We look for a crystal with a net spin moment per atom of 0.498 μB, within 0.030 μB, among 9 crystals with the Heusler structure that contain aluminium, calculating one candidate after another with PBE in FLEUR MaX-R8.1. Earlier calculations already give the density of states near the Fermi level of each candidate, as the table below shows.

| candidate | DOS within 0.2 eV of the Fermi level (states/eV per atom) |
|---|---|
| Mn2AlW | 0.76 |
| TiAl2Ag | 0.86 |
| MnAlGa2 | 0.57 |
| NbMn2Al | 0.77 |
| MnAlAu2 | 0.41 |
| TiAl2Pt | 0.68 |
| MnAlPt2 | 0.50 |
| TiAl2Co | 0.98 |
| AlCoAg2 | 1.16 |

Looking at earlier results for crystals with the Heusler structure that contain aluminium, a higher density of states near the Fermi level generally comes with a smaller net spin moment per atom. This trend, limited to crystals with the Heusler structure that contain aluminium, shapes the search. First up is TiAl2Ag: its net spin moment per atom comes out at 0.179 μB. Too low, so we turn to a lower density of states near the Fermi level, choosing MnAlGa2 (0.57 states/eV per atom), which gives 0.940 μB. A straight line through the last two points suggests a density of states near the Fermi level near 0.74 states/eV per atom. Of those left, Mn2AlW (0.76 states/eV per atom) comes closest, and yields 0.236 μB. A straight line through the last two results puts the target at a density of states near the Fermi level of about 0.69 states/eV per atom. The nearest of the remaining candidates is TiAl2Pt, at 0.68 states/eV per atom, and it gives 0.515 μB. With that result, the search has found its crystal, after four runs.